Calculations with LDA in Quantum ESPRESSO are used to find which of 13 films that contain indium reaches a surface energy of 0.73 J/m², within 0.06 J/m². We go through the candidates one by one.

The mean nearest-neighbour distance of each candidate has been calculated before. These results are collected below.

| candidate | crystal structure | film | mean nearest-neighbour distance (Å) |
|---|---|---|---|
| Y2Sc2InN5(100) | C2/m | 9.4 Å | 2.129 |
| GaIn2As3(100) | I-4m2 | 6.2 Å | 2.527 |
| InN(10-10) | wurtzite | 12.2 Å | 2.086 |
| In2Si2O7(110) | C2/m | 10.3 Å | 1.710 |
| Sc2AlIn3N6(010) | C2/m | 4.8 Å | 2.096 |
| GaInBi2(001) | P-4m2 | 19.0 Å | 2.954 |
| Sc2InN3(110) | I4/mmm | 6.7 Å | 2.181 |
| GaIn2P3(100) | Imm2 | 8.0 Å | 2.384 |
| InNi4Sb(11-20) | P-6m2 | 8.4 Å | 2.467 |
| Al4InSbAs4(010) | Imm2 | 8.2 Å | 2.466 |
| GaInN2(11-20) | P3m1 | 8.3 Å | 1.938 |
| MgGaInO4(11-20) | R3m | 8.3 Å | 1.937 |
| In2O3(0001) | R-3c | 4.8 Å | 2.006 |

We can make use of earlier results for films that contain indium. In those, the mean nearest-neighbour distance and the surface energy mostly move in opposite directions, so a larger mean nearest-neighbour distance points to a lower surface energy.

The search opens with Sc2AlIn3N6(010), whose surface energy turns out to be 2.29 J/m².

We are above the target, so the next crystal should have a larger mean nearest-neighbour distance. GaInBi2(001) fits, with 2.954 Å, and gives 0.34 J/m².

The result falls short of the target. So we look for a smaller mean nearest-neighbour distance and take GaIn2As3(100), with 2.527 Å. Its result is 0.71 J/m².

This crystal meets the target of 0.73 J/m². The search took three runs.